TiRu3O8 (Immm): reaching a target mean nearest-neighbour distance by varying the biaxial strain in the (001) plane

For TiRu3O8 (Immm), the task is to find the biaxial strain in the (001) plane at which the mean nearest-neighbour distance comes to 1.950 Å, give or take 0.001 Å. The runs were done with PBE in VASP. Since the calculations can only be done at -0.8, 0, +0.8 and +1.6 %, the question really comes down to which of these settings gets closest.

Starting at 0 %, the value is 1.944 Å. The current result is too low, and stretching a crystal usually moves its atoms apart. Putting those two together, the next setting to try was +1.6 %. It gave 1.957 Å.

If the value changed linearly, the target would be reached near +0.74 %. So the next run is at +0.8 %, the nearest setting available, giving 1.950 Å. This is close enough to the target of 1.950 Å, and the search ends after three runs.